Calculations with rVV10 in the unnamed plane-wave code are used to establish the biaxial strain in the (0001) plane that gives BN (P6_3/mmc) a band gap of 3.39 eV, to within 0.01 eV. No settings other than 0, +1.2, +2.4 and +3.6 % are available for runs.

The search is begun at 0 %, where 3.58 eV is found. The first run was made at an extreme of the available settings, and the value obtained was too high. Only the settings on one side therefore remain, and +1.2 % is taken next. It gives 3.48 eV. On a straight line through the last two results the target lies near +2.3 %. This is approximated by +2.4 %, which gives 3.38 eV. Agreement with the target within the tolerance is reached, and the search is closed, three runs having been made.